The aim is to find, among 11 crystals of four elements, one with a maximum zone-centre phonon frequency without LO shift of 683.8 cm⁻¹, within 30.0 cm⁻¹. Candidates are calculated one by one with MACE-MPA-0 in MACE 0.3.16. Earlier calculations provide these volumes per atom for the candidates:

| candidate | structure | volume per atom (Å³) |
|---|---|---|
| CoNi2TeO6 | R3 | 11.0 |
| Cd2Sn2SeS3 | Pm | 23.7 |
| In3CuAu2Sn6 | Cm | 26.3 |
| InCuAgPd3 | P3m1 | 16.1 |
| Al3NiPtRu | P4mm | 13.4 |
| Nb3Ir4WSi4 | Pm | 14.7 |
| TiCo3Rh3Mo | P-4m2 | 13.2 |
| La2YSc3O9 | P-3m1 | 13.5 |
| Na4OsSN2 | P4/mmm | 17.2 |
| FeNiSi2O6 | R-3 | 11.1 |
| YSc3Al2N6 | Pmm2 | 11.1 |

Within crystals of four elements, earlier results indicate that the maximum zone-centre phonon frequency without LO shift is mostly lower where the volume per atom is larger. This guides which candidate comes next.

1. First calculated is Nb3Ir4WSi4: 396.5 cm⁻¹.
2. The value falls short of the target, which points to a smaller volume per atom. CoNi2TeO6, with 11.0 Å³, gives 654.8 cm⁻¹.

This is the crystal the search was looking for.